The question is this. At which pressure does the lattice parameter c of ZnCu2GeSe4 (I-42m) reach 11.013 Å, within 0.005 Å? Calculations with LDA in CP2K 2026.2 will answer it. Runs are possible at 0, 0.5, 1 and 2 GPa, and at no other setting.

At 0 GPa, the starting point, the value is 11.028 Å. So far the result is too high. It is known that pressure usually shortens the lattice parameters. The search therefore moves to 0.5 GPa. The value there is 11.005 Å. No available setting meets the target. The results for 0 GPa and 0.5 GPa enclose 11.013 Å, yet both fall outside the tolerance. Of these, 0.5 GPa comes nearest, with 11.005 Å. Linear interpolation places the target at about 0.33 GPa.